**A search of crystals of space group I-4 for a specified formation energy**

We search among 11 crystals of space group I-4 for a crystal with a formation energy of −2.5370 eV/atom, within 0.0900 eV/atom. We calculate the formation energy for one candidate at a time with PBEsol in VASP 6.6.1. Earlier calculations give the following values of volume per atom for the candidates.

```
candidate,volume per atom (Å³)
Si5SnN8,10.438
LiIn2AgS4,23.118
WMoPb2O8,14.756
LiLaW2O8,13.162
MgZnSi2As4,22.409
LuV2BiO8,11.912
HfZnCu2S4,19.237
Ga5Sb4N,23.887
Mg2SiGeAs4,24.008
Li2GePbSe4,27.192
Si5PbN8,10.703
```

Among crystals of space group I-4, earlier results indicate that the volume per atom and the formation energy mostly rise together, with a larger volume per atom pointing to a higher formation energy. This guides the search.

For Li2GePbSe4, the first candidate, the calculation gives −0.6199 eV/atom. To bring the value down, we move to LiLaW2O8, which has a smaller volume per atom (13.162 Å³). Its result is −2.5605 eV/atom. With this result inside the tolerance, the search identifies this crystal and concludes after two runs.